Objective: an effective electron mass of 0.579 mₑ ± 0.020 mₑ among 16 crystals that contain phosphorus. Method: PBEsol in VASP, one candidate per run. Table of minimum direct gaps for all candidates, taken from earlier calculations:

\begin{tabular}{lrr}
\hline
candidate & structure & minimum direct gap (eV) \\
\hline
TlPO3 & P-42\_1c & 3.4 \\
Al2In3As2P3 & R3m & 0.7 \\
KPH2SO3 & Cm & 4.7 \\
AlPO4 & P3\_121 & 5.7 \\
Al8As5P3 & Amm2 & 1.3 \\
SnPI & Cm & 0.5 \\
Ga2InAsP2 & Imm2 & 0.7 \\
TiCoP & half-Heusler & 2.2 \\
Al2Ga3As2P3 & R3m & 1.2 \\
Sr2AuP & Heusler & 0.9 \\
ScNiP & half-Heusler & 1.4 \\
B3AsP2 & Cm & 1.2 \\
Al4GaB3P8 & Cm & 0.8 \\
AlGaBP3 & Imm2 & 0.7 \\
AlIn6As2P5 & R3m & 0.3 \\
LiIn3P2Te2 & P-4m2 & 0.7 \\
\hline
\end{tabular}

For crystals that contain phosphorus, earlier results link a larger minimum direct gap to a mostly larger effective electron mass. The next candidate is chosen on that basis. The search begins with Sr2AuP, for which the result is 0.132 mₑ. Too low. Moving to a larger minimum direct gap, TlPO3 (3.4 eV) is calculated and yields 0.569 mₑ. That matches the target of 0.579 mₑ, so this crystal is the one sought. The search is complete after two runs.